**Finding a target ionisation energy among films that contain fluorine**

Which of 10 films that contain fluorine has an ionisation energy of 6.23 eV, within 0.20 eV? The ionisation energy is calculated with PBE in Quantum ESPRESSO, one candidate at a time. The band gap of each candidate is known from earlier calculations. The values are listed below.

| candidate | crystal structure | film | band gap (eV) |
|---|---|---|---|
| BaF2(111) | fluorite | 10.8 Å | 6.067 |
| RbF(001) | rock salt | 5.7 Å | 4.738 |
| Cd2SnF6(100) | I4/mmm | 7.9 Å | 1.369 |
| LiAgF2(110) | I-42d | 7.3 Å | 2.110 |
| YF3(010) | Pnma | 3.5 Å | 6.808 |
| HfAlN2F(11-20) | P-6m2 | 6.6 Å | 0.244 |
| CaF2(010) | Pnma | 3.6 Å | 7.413 |
| SrMgF4(010) | Cmc2_1 | 14.7 Å | 6.323 |
| Li2HfF6(11-20) | P-31m | 10.1 Å | 4.776 |
| Sr4N2ClF(11-20) | – | 8 Å, Cl at the surface | 0.723 |

The choice follows a trend seen in earlier results for films that contain fluorine. Those with a larger band gap mostly have a higher ionisation energy.

1. We start with Sr4N2ClF(11-20). The calculated ionisation energy is 2.50 eV.
2. This lies below the target. We therefore try BaF2(111), whose band gap is larger, at 6.067 eV. Its result is 7.24 eV.
3. A linear estimate from the last two results points to a band gap near 4.928 eV. The closest remaining candidate is Li2HfF6(11-20) (4.776 eV). Its result is 7.61 eV.
4. This result goes the wrong way. By the rule of thumb, Li2HfF6(11-20) should have come closer. Clearly the band gap is not the only factor. The search continues. Since the result is too high, Cd2SnF6(100) comes next. Its band gap of 1.369 eV is smaller. The calculation gives 5.65 eV.
5. The last two results suggest, on a straight line, a band gap of about 2.377 eV. So LiAgF2(110) comes next, with 2.110 eV. It gives 6.30 eV.

This is the crystal that was sought.